Crystals that contain boron and their minimum direct gaps: finding the one we needed

Here the task was to find, among 10 crystals that contain boron, a crystal with a minimum direct gap of 0.620 eV (tolerance 0.080 eV). We worked through them one by one with PBE calculations in Quantum ESPRESSO 7.5. We did not relax the structures in these runs. That had been done beforehand with PBEsol.

For every candidate the mean atomic mass was on hand from the start, listed in the table below.

| candidate | structure | mean atomic mass (u) |
|---|---|---|
| Y2GaBN4 | P3m1 | 39.30 |
| B2SbAs | R3m | 54.58 |
| GaBAs2 | P-4m2 | 57.59 |
| ScIn2B3N6 | P31m | 32.59 |
| ScBN2 | P3m1 | 20.95 |
| CuAgB2H8 | P3m1 | 16.76 |
| GaBP2 | P3m1 | 35.62 |
| Ga2B2PN3 | P3m1 | 29.26 |
| AlB3N4 | P3m1 | 14.43 |
| AlBP2 | P-4m2 | 24.93 |

Earlier work on crystals that contain boron had shown that a higher mean atomic mass mostly meant a smaller minimum direct gap, so we chose accordingly.

We started with CuAgB2H8, which gave 2.612 eV.

Since the result was above the target, we moved to a higher mean atomic mass and took Y2GaBN4 (39.30 u), which gave 1.219 eV.

That was too high, so the next crystal had a higher mean atomic mass. It was B2SbAs, with 54.58 u, and it gave 1.431 eV.

B2SbAs broke the rule of thumb and moved away from the target, so more than mean atomic mass was at play. The search went on. With the result above the target, we chose GaBAs2, which had a higher mean atomic mass at 57.59 u, and got 0.653 eV.

So this was the crystal we had been looking for.